The aim is to find, among 8 crystals of two elements, one with a basal-plane phonon-limited hole mobility at 300 K of 177 cm²/(V s), within a tolerance of 30 cm²/(V s). The calculations use r2SCAN in VASP and are done one candidate at a time. For the mobility, the bands were fitted to HSE06 in VASP, and the electron–phonon couplings come from a GGA in Quantum ESPRESSO.

We already have the band gap of every candidate from earlier calculations. These values are:

```
candidate  structure  band gap (eV)
Si7Ge          P-4m2           0.73
MgTe       NiAs type           1.36
AlP         P4_2/mnm           2.16
SiTe2          I-42d           1.36
SiGe5           P3m1           0.64
ZnS         wurtzite           2.80
CdSe        wurtzite           1.09
MgSe       NiAs type           3.11
```

For crystals of two elements, earlier results suggest that a larger band gap usually comes with a lower basal-plane phonon-limited hole mobility at 300 K, and the search follows this.

1. For the first candidate, SiGe5, the basal-plane phonon-limited hole mobility at 300 K comes out as 2259 cm²/(V s).
2. Since the result exceeds the target, the next choice is MgSe, whose band gap of 3.11 eV is larger. It yields 25 cm²/(V s).
3. The last two results, joined by a straight line, suggest a band gap of about 2.94 eV. Among those left, ZnS (2.80 eV) is closest. The result is 41 cm²/(V s).
4. The value lies below the target. The next candidate, AlP, has a smaller band gap of 2.16 eV and yields 158 cm²/(V s).

This is the crystal we were looking for, and the search ends here.